We look for a crystal with an elastic constant C12 of 109.6 GPa, within 3.0 GPa, among 13 crystals of space group P3m1, calculating one candidate after another with PBEsol in VASP 6.6.1. The formation energy of every candidate is known from earlier calculations and is listed here.

\begin{tabular}{lr}
\hline
candidate & formation energy (eV/atom) \\
\hline
BaTiTe3 & -0.853 \\
ZrTa3Al2C2 & -0.614 \\
Zn3CdTe2Se2 & -0.457 \\
HfTi2CN2 & -1.616 \\
In4Sb2AsP & -0.086 \\
LuAlP2 & -0.681 \\
TiMoN & -0.999 \\
Ga4Sb2AsP & -0.168 \\
MgBeO2 & -2.588 \\
Al4Sb2AsP & -0.240 \\
Zn2CdTeS2 & -0.546 \\
Mg2CdTe2Se & -0.780 \\
SiGe2Sn3 & 0.120 \\
\hline
\end{tabular}

Looking at earlier results for crystals of space group P3m1, a higher formation energy generally comes with a lower elastic constant C12. This trend, limited to crystals of space group P3m1, shapes the search.

We start with HfTi2CN2, which gives 138.0 GPa. The last result is too high. Going to a higher formation energy means TiMoN, with -0.999 eV/atom, and its result is 107.9 GPa. With that result, the search has found its crystal, after two runs.